Crystals that contain indium: looking for a given formation energy

This search goes through 15 crystals that contain indium to find one with a formation energy of -0.355 eV/atom within 0.030 eV/atom. Candidates are calculated one by one using PET-OMat-S+D3(BJ) in UPET 0.3.1.

We start from the mean nearest-neighbour distance of each candidate, which earlier calculations provide. The table shows the values.

```
candidate     structure  mean nearest-neighbour distance (Å)
Ga2InN3            C222                               1.9990
MgInSiN3             Cc                               1.8579
AlIn3SbAsP2          Pm                               2.5311
Al3Ga2InAs6          Pm                               2.4678
GaIn2As3             Cc                               2.5252
In2Bi2Te3Se3         Cm                               2.7853
Y3Al3In2N8           Pm                               2.0113
Ga2In4Se3S3          Cm                               2.5536
AlIn4Sb3As2          Cm                               2.6350
AlGaInSb3            Pm                               2.6858
CuInS2              R3m                               2.3412
InSe               C2/m                               2.6796
Al5InAs6           C222                               2.4694
Ga3InTe4           P3m1                               2.6337
AlIn3AsN3            Pm                               2.0993
```

We can use a trend from earlier results here. For crystals that contain indium, those with a larger mean nearest-neighbour distance mostly also have a higher formation energy.

1. The first candidate is CuInS2, and its formation energy comes out as -0.490 eV/atom.
2. Too low. We pick Al5InAs6, whose mean nearest-neighbour distance is larger at 2.4694 Å, and obtain -0.364 eV/atom.

Its value is close enough to -0.355 eV/atom, which makes it the crystal we wanted. The search took two runs.